This section searches 9 crystals of three elements for one whose maximum atomic spin moment is 2.9 μB, within 0.1 μB. Each candidate is calculated separately with PBE in VASP. The table below lists the mean nearest-neighbour distance of each candidate as obtained in earlier calculations.

```
candidate	mean nearest-neighbour distance (Å)
Fe2CoCu (Cmmm)	2.5303
IrCo3C (Pm-3m)	2.0468
BaMnO3 (P6_3/mmc)	2.1193
Fe2Co2Pd3 (I4mm)	2.5583
Mn2CdTe3 (P-3m1)	2.9220
Fe2Co3Ni3 (P4mm)	2.4904
PrRu2Si2 (I4/mmm)	2.5555
BaEuAl8 (Cmmm)	2.8044
Fe3NiP4 (Cm)	2.2790
```

Among crystals of three elements, earlier calculations indicate that those with a larger mean nearest-neighbour distance generally also have a larger maximum atomic spin moment, and the selection was made on this basis.

1. The first candidate is Fe2CoCu, with a calculated maximum atomic spin moment of 2.6 μB.
2. The value falls short of the target. The next candidate therefore has a larger mean nearest-neighbour distance: Fe2Co2Pd3, at 2.5583 Å, which gives 2.9 μB.

This crystal is therefore the one sought.